We want to know the thickness of a film with (11-20) faces at which GaAlN2 (R3m) has an electron affinity of 3.725 eV, to within 0.010 eV. The runs below were done with PBE in VASP. Keep in mind that runs exist for 4.7, 6.3, 7.9 and 9.5 Å only.

At 6.3 Å, the first run gives 3.802 eV.

This value is too high. With only one run we cannot tell in which direction to move, so we try 9.5 Å next and get 3.732 eV.

With this result the target of 3.725 eV is met, and the search ends.